This search goes through 12 crystals of space group Pmm2 looking for a density of 5.9 g/cm³ within 0.2 g/cm³. The density of each candidate comes from a separate PBEsol calculation in VASP. To guide the choice, here is the known mean atomic mass of each candidate.

```
candidate     mean atomic mass (u)
Nb2WMoAs4                       96
Ca2In2O5                        43
TiNbAl2Co4                      54
TiSnSeO2                        56
Hg2Pb2Te2SeS                   148
MgAlB2C2                        16
Ga3As2P                         65
Zr2AlAuO6                       50
SrSnS2                          68
LiScTeS                         53
InAu6Sb                        177
Ga4BiAs3                        89
```

For crystals of space group Pmm2, earlier calculations suggest that mean atomic mass and density tend to rise together. The choice of the next candidate follows this trend.

First up is TiNbAl2Co4. The calculation gives a density of 7.1 g/cm³. Above target. Going to a lower mean atomic mass, we calculate Ca2In2O5 (43 u) and get 4.7 g/cm³. A straight line through the last two results puts the target at a mean atomic mass of about 48 u. Of the candidates left, Zr2AlAuO6 comes nearest with 50 u, and it gives 6.0 g/cm³. That matches 5.9 g/cm³ within the tolerance, so this crystal is the one, found after three runs.